We sought the crystal among 9 crystals that contain niobium whose band gap is 2.647 eV, within 0.090 eV. The band gap was calculated for one candidate at a time with G0W0@PBE in VASP 6.6.1. Before these calculations, the structures were relaxed with PBEsol, which is a different method. The mean atomic mass of each candidate is already known and is listed below.

| candidate | structure | mean atomic mass (u) |
|---|---|---|
| Li2NbAsO6 | R3 | 27.77 |
| Li2NbSbO6 | R-3 | 32.45 |
| Na2TaNbO6 | R3 | 41.58 |
| LiNbO3 | R-3c | 29.57 |
| NbCu3S4 | P-43m | 51.47 |
| Rb2TaNbO6 | P4/mmm | 54.08 |
| CsCaHfNbO6 | F-43m | 54.04 |
| KNaTaNbO6 | F-43m | 43.19 |
| YNbO4 | P2/c | 40.97 |

The search is guided by a trend seen in earlier results for crystals that contain niobium. In these, a higher mean atomic mass is mostly accompanied by a smaller band gap. KNaTaNbO6 was calculated first and gave a band gap of 3.022 eV. To lower the result, the next candidate needed a higher mean atomic mass. NbCu3S4, with 51.47 u, gave 2.600 eV. It is therefore the crystal that was looked for. The search required two runs.